**The minimum direct gap of crystals of space group R3m that contain selenium and the selection of a candidate**

Among 10 crystals of space group R3m that contain selenium, one was sought whose minimum direct gap came to 0.928 eV, to within 0.040 eV. The candidates were calculated one by one with PBE, using VASP. Before these calculations, the structures had been relaxed with a different method, PBEsol. For every candidate, the mean atomic mass had been known beforehand. The values are given below.

```
candidate    mean atomic mass (u)
CdPbSeS                    107.66
Zn5Te2Se2S                  77.21
GeSnTeSe                    99.48
HgPb3Te3Se                 160.50
Ge5Te4Se                    95.25
Pb5Te2Se2S                 148.12
Zn2Cd3Se2S3                 72.21
ZnHgSeS                     94.25
Be3CdSeS3                   39.32
Zn2SeS                      60.45
```

The selection was guided by earlier results for crystals of space group R3m that contain selenium, in which the minimum direct gap was mostly smaller where the mean atomic mass was higher. The first candidate was Pb5Te2Se2S, whose minimum direct gap came out at 0.466 eV. Since the result was too low, the search moved to CdPbSeS, a crystal with a lower mean atomic mass of 107.66 u. Its value was 0.926 eV. This result met the target of 0.928 eV within the tolerance, so the crystal sought had been identified after two runs.